### Finding the pressure that gives NbSnPb2O6 (P4/mmm) the wanted lattice parameter c

Using AM05 in SIESTA, we look for the pressure at which the lattice parameter c of NbSnPb2O6 (P4/mmm) equals 8.07 Å to within 0.02 Å. Keep in mind that calculations are available only at 0, 5, 10 and 15 GPa, so the answer has to be one of these settings.

The first run, at 0 GPa, gives 8.23 Å. So far the result is too high. Recall that pressure usually shortens the lattice parameters. Following that, we try 5 GPa next and obtain 8.12 Å.

We moved in the right direction but fell short, so the next run is at 15 GPa, further on. It gives 7.97 Å. From the last two runs, a linear estimate gives roughly 8.3 GPa. The closest available choice is 10 GPa, where we find 8.04 Å. There is no setting that works. The target of 8.07 Å falls between the results of the neighbouring settings 5 GPa and 10 GPa, and neither result is close enough. We take 10 GPa, the closer of the two, which gives 8.04 Å. Connecting the two results with a straight line, the target is reached at about 8.1 GPa.

Below, the runs described above are listed in the order in which they were carried out.

| pressure (GPa) | c (Å) |
|---|---|
| 0 | 8.23 |
| 5 | 8.12 |
| 15 | 7.97 |
| 10 | 8.04 |